**Selecting from crystals that contain zinc by Debye temperature**

The task is to find, among 11 crystals that contain zinc, a crystal whose Debye temperature is 416.43 K, with a tolerance of 8.00 K. Each candidate is calculated in turn using PET-OMat-S in UPET 0.3.1.

The table below lists the mean nearest-neighbour distance of each candidate, taken from earlier calculations.

```
candidate     structure  mean nearest-neighbour distance (Å)
Li4Zn4As3P        P-43m                                 2.54
Zn5TeSeS3           R3m                                 2.41
Zr2V3Zn            R-3m                                 2.70
Zn2SiSnP4           I-4                                 2.34
CaZnSn2          P4/mmm                                 3.26
ZnGa2CdCu2S6         P1                                 2.32
Zn2GeSnAs4         Aem2                                 2.48
Zn3Cd2TeS4          R3m                                 2.45
ZnCdTe2             R3m                                 2.73
MgZnCd2Se4         Imm2                                 2.57
Zn4Be2Te3Se3         Cm                                 2.43
```

Earlier results for crystals that contain zinc show that those with a larger mean nearest-neighbour distance mostly have a lower Debye temperature. This guides the choice of the next candidate. For the first candidate, Zn4Be2Te3Se3, the Debye temperature comes out at 271.45 K. That is too low, so the next candidate is a crystal with a smaller mean nearest-neighbour distance: Zn2SiSnP4, whose mean nearest-neighbour distance is 2.34 Å. It gives 410.94 K. The result fits the target, so this is the crystal in question. In all, two runs were made.